We have 14 crystals that contain selenium and want one whose mean nearest-neighbour distance is 1.7064 Å, plus or minus 0.0100 Å. One candidate at a time, we calculate it with PBE+D3(BJ) in CP2K.

The mean atomic mass of every candidate is known in advance, so here it is.

```
candidate,structure,mean atomic mass (u)
Cd5TeSe2S2,I-4m2,91
Cd2SeSO8,Amm2,39
GaInSe2,P6_3mc,86
Zn2TeSe,Cm,84
Mg4ZnSe5,I4/m,56
Hg2TeSe,P3m1,152
CdSe,zinc blende,96
Al4Te2SeS,P3m1,59
Cu2GeSe3,Cm,73
MgHg5Te3Se3,P3m1,137
Hg3SeS2,I-4m2,124
CdAg2SiSe4,I-4,84
GeSnSe3S,P1,77
InSbTe2Se,R3m,114
```

Earlier results for crystals that contain selenium show that those with a higher mean atomic mass mostly have a larger mean nearest-neighbour distance. That gives us a way to choose the next candidate.

The first candidate is GeSnSe3S, which gives 2.3566 Å. We're over the target, so the next candidate should have a lower mean atomic mass. Cd2SeSO8 has 39 u, and it comes out at 1.7071 Å. That meets the target of 1.7064 Å within the tolerance, so this crystal is the answer. The search took two runs.